The aim is to find the biaxial strain in the (0001) plane at which the volume per atom of PtRu5 (P-6m2) equals 14.25 Å³ to within 0.02 Å³. Calculations were performed with PBE in the unnamed code. Calculations are available only at -0.75, 0, +0.75 and +1.5 %.

At 0 %, the first calculation yields 14.09 Å³. The value obtained so far is too low, and stretching a crystal usually gives it more volume. The search therefore moved to +0.75 %, where the result is 14.24 Å³. The result agrees with the target of 14.25 Å³ within the tolerance, so no further runs were made.